# Screening of crystals of two elements for a set volume per atom

The aim is to find, among 10 crystals of two elements, one with a volume per atom of 26.4 Å³, within 0.6 Å³. Candidates are calculated one at a time with rev-vdW-DF2 in VASP 6.6.1. Below, the known mean atomic mass is given for each candidate.

| candidate | structure | mean atomic mass (u) |
|---|---|---|
| GeSe | R3m | 75.8 |
| TiO2 | I4_1/amd | 26.6 |
| GeSe | Pnma | 75.8 |
| CoO | WC type | 37.5 |
| ZrSe2 | CdI2 type | 83.1 |
| InTe | I4/mcm | 121.2 |
| MoTe2 | P6_3/mmc | 117.0 |
| NaH | rock salt | 12.0 |
| HgS | P3_221 | 116.3 |
| SnSe2 | CdI2 type | 92.2 |

Guiding the choice here is a trend from earlier results for crystals of two elements, in which a higher mean atomic mass mostly comes with a larger volume per atom. The search begins with CoO, which gives 9.2 Å³. Too low. Next comes InTe, whose mean atomic mass is higher at 121.2 u, and it gives 32.1 Å³. Drawing a straight line through the last two results points to a mean atomic mass of about 100.4 u. SnSe2, with 92.2 u, is nearest among those left and gives 26.3 Å³. That value lies within the tolerance, and the search among crystals ends here after three runs.